I looked for the biaxial strain in the (0001) plane at which WTeSe (P-6m2) has a density of 8.748 g/cm³, within 0.020 g/cm³. The runs used rev-vdW-DF2 in CP2K. The calculations can only be done at 0, +1, +2 and +3 %, so those are the values to pick from.

First I tried 0 %. The result was 9.131 g/cm³.
We are too high at this point. It is known that stretching a crystal usually lowers its density. That points to +2 %, which gives 8.870 g/cm³.
A straight line through the last two runs reaches the target at about +2.9 %. The nearest available setting is +3 %. It gave 8.742 g/cm³.
This lies within the tolerance of the target. The search took three runs.